**Which of the crystals that contain scandium comes closest to the target formation energy**

We have been working through 11 crystals that contain scandium to find one with a formation energy of -1.702 eV/atom, within 0.050 eV/atom, by calculating the formation energy of each candidate in turn with PET-OMAD-S in UPET 0.3.1. The table below gives the mean atomic mass of each candidate, which was known before the search began.

```
candidate     structure  mean atomic mass (u)
Sc3Ga2InN6         P3m1                  39.4
Sc3GaN4           P-43m                  32.6
Y2ScInN4           R-3m                  49.2
Sc3In2BN6          P3m1                  38.3
YSc2In3N6          C2/m                  50.6
LiScTe4          P2_1/c                  93.7
Sc2ZnCuSi4        P-4m2                  41.4
Y2ScAlN4           P2/m                  38.2
LuSc3Au4Sn4       P-43m                 131.0
Sc3Al2N5           C2/m                  25.9
Sc2V2AlGaAs2       P2_1                  54.8
```

Earlier results for crystals that contain scandium show that those with a higher mean atomic mass mostly also have a higher formation energy, and this was used to guide the choice of candidates.

The first candidate was Y2ScInN4, whose formation energy came out as -1.402 eV/atom.

That was higher than wanted, so the search continued with Sc3Al2N5, which has a lower mean atomic mass at 25.9 u. Its result was -1.721 eV/atom.

This is the crystal that was sought, so the search ended here after two runs.